Runs at different values of the biaxial strain in the (100) plane were performed with r2SCAN in the unnamed plane-wave code in order to bring the band gap of SnO2 (rutile) to 1.55 eV, within 0.02 eV. The set of settings for which runs are possible is limited to 0, +1, +2 and +3 %.

At 0 %, a value of 1.77 eV is obtained.

A value that was too high was obtained at the extreme setting used first, so that only one side of the range was left to be searched. The calculation with +1 % gave 1.66 eV.

Assuming a linear dependence between the last two points, the target would be reached at about +2.0 %. At +2 %, the nearest setting available, 1.54 eV is obtained.

The result therefore agrees with the target of 1.55 eV within the tolerance, so no further runs were made. In total, three runs were required.

In the following table, every run described above is reported in the order of execution.

```
strain (%),band gap (eV)
0,1.77
1,1.66
2,1.54
```